Screening films with (100) faces by minimum direct gap

The task is to find which of 11 films with (100) faces has a minimum direct gap of 1.093 eV, within 0.100 eV. We calculate the minimum direct gap for one candidate at a time with PBE in VASP 6.6.1. Earlier calculations give the mean nearest-neighbour distance for each of the candidates, as listed below.

```
candidate        crystal structure    film  mean nearest-neighbour distance (Å)
Zn4BeSe5(100)                I-4m2   4.0 Å                                2.329
InTe(100)                   I4/mcm   8.6 Å                                2.994
Cd3Se2S(100)                  Imm2   8.6 Å                                2.561
ZnHg2Te2Se(100)              I-4m2   4.5 Å                                2.628
Si3Pb2C5(100)                   C2   7.5 Å                                1.885
Zn2CdS3(100)                Cmc2_1  17.8 Å                                2.365
ZnSO4(100)                     I-4   5.0 Å                                1.553
Al2GaP2N(100)                I-4m2   7.3 Å                                2.111
Al5As4P(100)                  Imm2   4.0 Å                                2.377
MgPbO2(100)                 P4/nmm   6.4 Å                                2.073
TiSiO4(100)                   Cmmm   6.3 Å                                1.764
```

The choice is guided by what earlier results show for films with (100) faces: where the mean nearest-neighbour distance is larger, the minimum direct gap is mostly smaller.

For MgPbO2(100), the first crystal we try, the result is 2.169 eV. The value is above the target, so we go to a larger mean nearest-neighbour distance. Al5As4P(100), with 2.377 Å, gives 2.057 eV. Too high. We pick Cd3Se2S(100), whose mean nearest-neighbour distance is larger at 2.561 Å, and obtain 1.448 eV. From a straight line through the last two results, the target should sit at a mean nearest-neighbour distance of about 2.668 Å. ZnHg2Te2Se(100), with 2.628 Å, is the nearest remaining candidate and gives 1.131 eV. ZnHg2Te2Se(100) gives 1.131 eV, close enough to 1.093 eV, so we stop here after four runs.